This page records a search for the strain along [001] under uniaxial stress that brings the volume per atom of SiGe3O8 (C2/m) to 8.916 Å³ (tolerance 0.004 Å³), using r2SCAN in VASP 6.6.1. The only settings available for runs are -2.4, -1.6, -0.8 and 0 %.

I started at 0 %, which gives 8.940 Å³. The result so far is too high. Since stretching a crystal usually gives it more volume, I moved to -1.6 %, which gives 8.886 Å³.

By a straight line through the two latest results the target lies at about -0.71 %. At -0.8 %, the closest available, I get 8.915 Å³. The target of 8.916 Å³ is met within the tolerance, and the search stops.